## A target volume per atom among crystals of space group Pnma

Target: a volume per atom of 18.5 Å³, within 0.8 Å³. Candidates: 8 crystals of space group Pnma. Each is calculated in turn with PBE, using VASP. Each candidate's mean atomic mass, known in advance, is given below.

| candidate | mean atomic mass (u) |
|---|---|
| ErFeSi | 83.73 |
| VCoC2 | 33.47 |
| Sb2Se3 | 96.09 |
| NdGaNi2 | 82.84 |
| FeHO2 | 22.21 |
| BaMnSb | 104.68 |
| TbNiGe | 96.75 |
| CuAgS | 67.83 |

The choice uses a trend from earlier results for crystals of space group Pnma: where the mean atomic mass is higher, the volume per atom is mostly larger. BaMnSb is calculated first and gives 28.6 Å³. The value exceeds the target, so the choice moves to a lower mean atomic mass. CuAgS (67.83 u) gives 18.6 Å³. With this result the target 18.5 Å³ is met, and this crystal is the answer.